Determination of the pressure at which BaSrZr2S6 (P-6m2) attains a target volume per atom

It was to be determined at which pressure the volume per atom of BaSrZr2S6 (P-6m2) comes to 24.6 Å³ within 0.1 Å³. Calculations were performed with CP2K at the PBE level. For this search, computations are limited to the settings 0, 0.5, 1 and 2 GPa.

The starting point was 0 GPa, for which 25.6 Å³ was found. A value that is too high has been obtained up to this point. Since pressure lowers the volume per atom, the setting 0.5 GPa is selected next, and the result is 25.3 Å³. Drawing a straight line through the last two points yields about 1.67 GPa for the target. The next run was therefore performed at 2 GPa, giving 24.5 Å³. This lies within the tolerance, and the search is ended.